Among 11 crystals of space group P3m1, one is sought whose net spin moment per atom equals 0.199 μB, to within 0.040 μB. Candidates are calculated one after another with LDA, using FLEUR. Prior to these calculations, the structures were relaxed with PBE. Previous calculations have established the density of states near the Fermi level of each candidate, and these values are summarized in the table.

| candidate | DOS within 0.2 eV of the Fermi level (states/eV per atom) |
|---|---|
| Co2AgIr | 0.92 |
| CoNiPd | 1.30 |
| NaNiCuS2 | 1.04 |
| Co2NiIr | 1.42 |
| AlCoAg | 0.83 |
| Co2NiRh | 1.31 |
| CoPdGe | 0.94 |
| FeCo2Ni | 1.02 |
| CoCuPd | 1.09 |
| MnGeN2 | 0.52 |
| VInAsN | 0.73 |

For crystals of space group P3m1, the density of states near the Fermi level and the net spin moment per atom have been found to rise together in most cases, which informs the selection of the next candidate.

The first calculation concerns AlCoAg and yields a net spin moment per atom of 0.296 μB.

This result is too high, so a crystal with a lower density of states near the Fermi level is taken next: VInAsN, whose density of states near the Fermi level is 0.73 states/eV per atom. It gives 0.217 μB.

This crystal thus satisfies the condition of the search, which ends here.